We search among 8 films that contain lithium for one with an ionisation energy of 5.110 eV. A difference of 0.100 eV is allowed. Each candidate is calculated in turn with LDA in SIESTA 5.4.2.

The band gap of every candidate is known from earlier calculations. Here they are.

| candidate | crystal structure | film | band gap (eV) |
|---|---|---|---|
| RbLiO(11-20) | P6_3/mmc | 5.1 Å | 1.26 |
| LiGaO2(100) | Pna2_1 | 8.1 Å | 1.96 |
| LiBiO3(11-20) | R-3c | 5.4 Å | 0.30 |
| LiZrSiP(100) | P4/nmm | 3.5 Å | 0.30 |
| Na3Li2Cl5(001) | – | 14 Å, Li at the surface | 5.00 |
| LiNbO3(11-20) | R3c | 10.1 Å | 3.02 |
| Li3Ag2F5(001) | – | 10 Å, Ag at the surface | 0.16 |
| Li2TiF6(001) | P4_2/mnm | 13.4 Å | 4.63 |

The band gap helps us here. In earlier results for films that contain lithium, crystals with a larger band gap mostly also had a higher ionisation energy.

First we calculate Li2TiF6(001). Its ionisation energy is 8.275 eV. This lies above the target. So we move to a smaller band gap. LiGaO2(100) has 1.96 eV and gives 5.975 eV. A linear estimate through the two most recent results gives a band gap of about 0.96 eV. Of the candidates still available, RbLiO(11-20) lies nearest at 1.26 eV, and its result is 2.537 eV. No crystal was found. The wanted band gap lies between 1.26 eV and 1.96 eV, judging by the results and the rule that guided the search. The untried candidates all fall outside this range. The closest was LiGaO2(100), with 5.975 eV.